For Ti2Pb2P3Cl3 (P-6m2), we look for the pressure at which the volume per atom comes to 21.329 Å³, within 0.040 Å³. Each run is a calculation with MACE-MPA-0 in MACE. Calculations are available only at the following settings: 0, 0.5, 1 and 1.5 GPa.

Our starting point is 1.5 GPa, which gives 20.812 Å³. The value so far is too low. Since pressure lowers the volume per atom, the next setting should lie on the side this indicates, so we try 1 GPa. It gives 21.047 Å³. Taking the last two runs and joining them with a straight line, we expect the target at roughly 0.40 GPa. The closest available setting, 0.5 GPa, gives 21.301 Å³. That is close enough to 21.329 Å³, and the search stops after three runs.